At which thickness of a film with (100) faces does the surface energy of NiPdSi2 (Pmn2_1) reach 1.507 J/m², within 0.006 J/m²? Calculations with PBE in GPAW 26.7.0 can answer this. Runs were possible at a fixed set of settings only. These were 3.4, 5.1, 6.8 and 8.5 Å.

We start at 5.1 Å. The result is 1.405 J/m². This falls short of the target. A single run cannot show the trend, so we test 3.4 Å. It gives 1.378 J/m². We went the wrong way. At 6.8 Å, on the opposite side, the calculation gives 1.489 J/m². This is closer, but not there yet. We push on to 8.5 Å and get 1.506 J/m². The value is within the tolerance. No further runs are needed.